Here we search 9 crystals of space group Amm2 that contain phosphorus for a bulk modulus of 70.7 GPa, to within 6.0 GPa. Each candidate is calculated in turn with PET-OMat-S, using UPET.

From previous calculations, the formation energy of every candidate is known. The table lists them.

```json
[
  {"candidate": "TaNbMoP3", "formation energy (eV/atom)": -0.8445},
  {"candidate": "Co2Ni4P3", "formation energy (eV/atom)": -0.5130},
  {"candidate": "Ga4SbAs2P", "formation energy (eV/atom)": -0.2642},
  {"candidate": "TaNb4P5", "formation energy (eV/atom)": -0.9786},
  {"candidate": "Ga4SbAsP2", "formation energy (eV/atom)": -0.2773},
  {"candidate": "TaReMoP3", "formation energy (eV/atom)": -0.5908},
  {"candidate": "TaNb5P6", "formation energy (eV/atom)": -0.9788},
  {"candidate": "In4SbAsP2", "formation energy (eV/atom)": -0.1675},
  {"candidate": "TaW2MoP4", "formation energy (eV/atom)": -0.5983}
]
```

In earlier results for crystals of space group Amm2 that contain phosphorus, a lower bulk modulus mostly came with a higher formation energy, so the formation energy serves as a guide.

First up is Ga4SbAs2P, which gives 56.8 GPa. Since the value falls short, we turn to Ga4SbAsP2, with a lower formation energy of -0.2773 eV/atom. The result is 59.3 GPa. Too low, so the next pick has a lower formation energy. That is TaReMoP3, at -0.5908 eV/atom, and it comes out at 209.5 GPa. The result is above the target. Moving to a higher formation energy, we try Co2Ni4P3 (-0.5130 eV/atom), which gives 208.8 GPa. Result: no crystal found. The expected formation energy is somewhere between -0.5130 eV/atom and -0.2773 eV/atom, going by the data so far and the rule used to pick candidates. No untried candidate lies in that interval. For reference, the closest value came from Ga4SbAsP2: 59.3 GPa.